## Screening crystals that contain germanium for a given effective electron mass

We search 16 crystals that contain germanium for an effective electron mass of 0.712 mₑ, allowing 0.040 mₑ. The effective electron mass of each candidate is computed separately with mBJ in VASP. Before these calculations, all structures were relaxed with a different method, PBEsol. The table lists the minimum direct gap for each candidate, taken from earlier calculations.

| candidate | structure | minimum direct gap (eV) |
|---|---|---|
| HfSiGePbO8 | P2 | 2.71 |
| Cd4SiGeO8 | P3m1 | 3.36 |
| MgGeO3 | Pnma | 4.67 |
| Mg2GeSnN4 | Pc | 3.14 |
| Zn2GePbO6 | R3 | 1.44 |
| GeSnO4 | C2 | 4.66 |
| ZnSi2GeO6 | R3 | 5.40 |
| MgGa2GeN4 | Pmm2 | 2.26 |
| TiGe3O8 | C2/m | 3.34 |
| Si2GeSn3N8 | Imm2 | 1.91 |
| Hf2SiGeO8 | Cmm2 | 4.72 |
| Zn4SiGeO8 | I-4 | 4.42 |
| HfSi2Ge4SnO16 | C2/m | 3.92 |
| Zn2SiGeN4 | Pc | 3.95 |
| SiGe2SnO8 | C2 | 5.13 |
| SiGe3O8 | R-3 | 3.23 |

Candidates are chosen using a trend seen in earlier results for crystals that contain germanium. Those with a larger minimum direct gap mostly show a larger effective electron mass.

First, Cd4SiGeO8: the result is 0.387 mₑ. To raise the value, the next candidate has a larger minimum direct gap. This is Zn4SiGeO8 at 4.42 eV, giving 0.412 mₑ. Too low. The next choice is ZnSi2GeO6, whose minimum direct gap of 5.40 eV is larger, and its result is 1.251 mₑ. From the last two results, a linear estimate points to a minimum direct gap of roughly 4.77 eV. Among those left, Hf2SiGeO8 is closest with 4.72 eV. It returns 0.779 mₑ. Linear estimate from the last two results: a minimum direct gap of about 4.62 eV. The nearest remaining candidate, GeSnO4 at 4.66 eV, gives 0.725 mₑ. With this, the crystal that was looked for is found.